At which strain along a shortest lattice vector under uniaxial stress does the effective hole mass of ZrPtSe2S2 (single layer) reach 0.620 mₑ, within 0.006 mₑ? r2SCAN calculations in GPAW answer this. Only 0, +1.5, +3 and +4.5 % are available as settings for the runs.

The run at +1.5 % comes first and returns 0.653 mₑ. Since one run cannot tell which way lowers the value, the next run is at +3 %, giving 0.617 mₑ. That meets the target 0.620 mₑ within the tolerance. Search complete after two runs. By interpolation, the setting for exactly 0.620 mₑ is about +2.88 %.